To find a crystal among 17 crystals that contain germanium with a density of 4.333 g/cm³, within 0.300 g/cm³, the candidates were calculated one by one with PBE, using VASP 6.6.1.

The table below gives the mean atomic mass of every candidate, which was known beforehand.

| candidate | mean atomic mass (u) |
|---|---|
| HgRu2Ge2 (I4/mmm) | 109.60 |
| Ge2Sn (P-4m2) | 87.99 |
| Ge2P (P6/mmm) | 58.74 |
| Ge3Cl (Fm-3m) | 63.33 |
| Si6Ge (Cmmm) | 34.45 |
| Ge3Sn2 (P4mm) | 91.06 |
| GeBiS2Br (P4/mmm) | 85.13 |
| Ge5F (P6/mmm) | 63.69 |
| NiGe3 (Fm-3m) | 69.15 |
| WGe (I-4m2) | 128.24 |
| SiGe5 (Imm2) | 65.21 |
| Cs2Ge3 (Pm-3m) | 96.74 |
| BeGeF4 (Cmmm) | 26.27 |
| GeSb2Te4 (I-42m) | 118.08 |
| Ti6Ge (P-62m) | 51.40 |
| Mg2Ge2N (P-3m1) | 41.58 |
| GeB4P (P6/mmm) | 24.47 |

Earlier results for crystals that contain germanium showed that those with a higher mean atomic mass mostly had a higher density, and this guided the choice of candidates.

Starting with Ge5F, the density was found to be 6.104 g/cm³.

The result was too high. A candidate with a lower mean atomic mass was therefore chosen, Mg2Ge2N at 41.58 u, and it gave 4.248 g/cm³.

With this result the crystal being looked for had been found, after two runs.